**Finding the strain along [100] under uniaxial stress that gives SiGeO4 (Cmmm) the wanted transverse strain**

Using UPET with PET-MAD-S 1.6+D3(BJ), I searched for the strain along [100] under uniaxial stress at which the transverse strain of SiGeO4 (Cmmm) comes to −0.089 %, within 0.020 %. Calculations were possible at -1.5, -0.75, +0.75 and +1.5 %, and at no other settings.

Starting point −1.5 %, result 0.209 %. The value so far is too high. Since a crystal that is stretched in one direction usually shrinks across it, the next run goes to +0.75 %, which gives −0.096 %.

This one is inside the tolerance, and the search ends with two runs. Interpolated, the setting for exactly −0.089 % is about +0.698 %.